Search over pressure for a target lattice parameter c of CdTe (wurtzite)

The task is to find the pressure at which the lattice parameter c of CdTe (wurtzite) reaches 7.50 Å, within 0.01 Å. This is determined by calculations with PET-OMat-S+D3(BJ) in UPET. Runs are limited to 0, 0.5, 1 and 1.5 GPa.

A first calculation at 0 GPa yields 7.55 Å. Pressure usually shortens the lattice parameters, and the value so far is too high. The next run accordingly uses 0.5 GPa and yields 7.52 Å.

A linear estimate from the last two points puts the target near 0.83 GPa. The run at 1 GPa, the closest available setting, gives 7.49 Å. This is within the tolerance, and the search ends.